**Locating a crystal with a set shear modulus among crystals of three elements**

Of 12 crystals of three elements, which reaches a shear modulus of 37 GPa, within 4 GPa? Calculations with PET-OMat-S in UPET 0.3.1 answer this, one candidate at a time. Earlier calculations provide the volume per atom listed below for each candidate.

```
candidate          volume per atom (Å³)
MgMnS2 (P-4m2)                    22.51
NbSi2C3 (P3m1)                    11.80
Mg5Te4S (R3m)                     32.05
AlCo5Ag6 (P3m1)                   14.87
HfMoN2 (Imm2)                     11.08
Fe5NiTe6 (P-3m1)                  18.27
Al2Ni5Pd (I4/mmm)                 11.91
Ni2AuSn (P4/mmm)                  14.84
Al4SbAs3 (Pm-3m)                  20.15
NbMnBi2 (P-3m1)                   23.92
Mn5Co4Pt (P4/mmm)                 12.34
Nb2VB3 (I4/mmm)                   11.62
```

Among crystals of three elements, those with a larger volume per atom have mostly had a lower shear modulus in earlier results, and the search uses this.

Starting with Ni2AuSn gives a shear modulus of 42 GPa. Too high. Next is a crystal with a larger volume per atom: AlCo5Ag6, at 14.87 Å³. It gives 35 GPa. This is within the tolerance, and the search stops at this crystal after two runs.